We look for a crystal among 14 crystals that contain lead whose band gap is 1.27 eV, to within 0.10 eV. Each candidate is calculated in turn, using PBEsol in GPAW 26.7.0.

Earlier calculations provide one formation energy per candidate. The table lists these values.

```
candidate           formation energy (eV/atom)
NbAlPb2O6 (Fm-3m)                        -2.21
Sr2ZrPbO6 (Fm-3m)                        -2.53
MgPbSe2 (R-3m)                           -0.86
Cs2Pb2I3Cl3 (Pmmm)                       -1.36
Ge2SnPbSe2S2 (P1)                        -0.36
Lu2Pd2Pb (P4/mbm)                        -0.82
Mg10InPb (P-62m)                         -0.04
Ti2SnPbO6 (R-3)                          -2.17
Ba3LaPb2 (Immm)                          -0.45
ZrTiPb2O6 (Pmm2)                         -2.44
Sn2Pb4TeSe2S3 (Cm)                       -0.47
Sc3Pb (I4/mmm)                           -0.34
BaSr2PbHF7 (Pm)                          -3.11
CdPb5Te6 (C2/m)                          -0.34
```

For crystals that contain lead, earlier results link the formation energy and the band gap. Where the formation energy is higher, the band gap is mostly smaller. This guides the selection. The calculation for MgPbSe2 comes first. It yields 0.61 eV. The result falls short of the target. So we choose Cs2Pb2I3Cl3, whose formation energy is lower at -1.36 eV/atom. Its result is 1.28 eV. This matches the target of 1.27 eV within the tolerance. It is the crystal that was sought.